Which of 17 crystals that contain sulfur has a mean nearest-neighbour distance of 2.30 Å, within 0.02 Å? Candidates are run in turn with r2SCAN in GPAW 26.7.0.

Candidates and their known mean atomic masses:

| candidate | mean atomic mass (u) |
|---|---|
| SrCu4CS (P-6m2) | 55.1 |
| LiSbS2 (I4_1/amd) | 48.2 |
| ScZr3S4 (Pm-3m) | 55.9 |
| NaCSN (R3m) | 20.3 |
| Mg2Hg2SeS3 (P3m1) | 78.1 |
| ZnGa2S4 (I-4) | 47.6 |
| BaTiSO2 (P4/mmm) | 49.9 |
| TaS4 (P4/mcc) | 61.8 |
| Sn2SeS (R-3m) | 87.1 |
| GeS (wurtzite) | 52.3 |
| GeSnSeS3 (Ima2) | 61.1 |
| ZrS2 (I4_1/amd) | 51.8 |
| Mg2SnSe2S (I4mm) | 59.6 |
| Nb2Mo2Se3S3 (Pm) | 71.1 |
| KInP2S7 (C2) | 40.0 |
| MgSnSeS (Pmm2) | 63.5 |
| Cu3PS4 (Pm) | 43.7 |

The choice of candidates follows a trend seen earlier for crystals that contain sulfur. Where the mean atomic mass is higher, the mean nearest-neighbour distance is mostly larger as well. First candidate: GeSnSeS3. Calculated mean nearest-neighbour distance: 2.48 Å. Too high. Moving to a lower mean atomic mass, ZrS2 (51.8 u) is calculated and yields 2.54 Å. The result for ZrS2 moved away from the target, against the rule of thumb. Mean atomic mass is therefore not the only factor. The search continues. Since the result is above target, KInP2S7 is chosen for its lower mean atomic mass of 40.0 u. It gives 2.21 Å. Linear estimate from the last two points: mean atomic mass about 43.2 u. The closest remaining candidate is Cu3PS4, at 43.7 u, which yields 2.18 Å. Contrary to the guiding rule, Cu3PS4 is further from the target. Other factors besides mean atomic mass are involved, and the search goes on. Since the result is below target, BaTiSO2 is chosen for its higher mean atomic mass of 49.9 u. It gives 2.30 Å. The value agrees with 2.30 Å within tolerance, which identifies this crystal as the one being searched for.